For Ta2C (CdI2 type), the in-plane stress depends on the biaxial strain in the (0001) plane. This search finds the biaxial strain in the (0001) plane that gives an in-plane stress of 5.76 GPa, within 1.00 GPa. The calculations are done with PBEsol in GPAW. Runs are possible only at the following settings: -2, -1, +1 and +2 %.

The search starts at −1 %. The result is −6.02 GPa.

The current value is too low. It is known that more stretching needs more tensile stress. The search therefore moves to +1 %, which gives 5.61 GPa. The result matches the target of 5.76 GPa within the tolerance. No further runs are needed.